ThBi2 (P4/nmm), volume per atom. Want 30.526 Å³, within 0.080 Å³. Will scan pressure. r2SCAN calculations in the unnamed code. We can compute at 0, 1, 2 and 4 GPa and at no other settings.

First run at 0 GPa: 32.235 Å³.

Value too high at this point. Pressure lowers the volume per atom, so we try 2 GPa next. The run gives 31.343 Å³.

From a straight line through the last two results: about 3.8 GPa. Nearest setting, 4 GPa, gives 30.573 Å³.

Close enough to 30.526 Å³. Search done after three runs.